Search for the share of Si replaced by Al that brings the lattice parameter a of Ni3PtSi4 (R3) to 6.532 Å, within 0.002 Å, using PET-OMat-S calculations in UPET 0.3.1. Possible settings for the runs: 0, 6.25, 12.5 and 25 % only.

Run 1, at 6.25 %, gives 6.518 Å. Too low so far, and one run does not show which way to move. Second run at 25 %: 6.494 Å. The value moved the wrong way. Switched to the opposite side, 0 %, which gives 6.532 Å. That meets the target of 6.532 Å within tolerance. No further runs needed.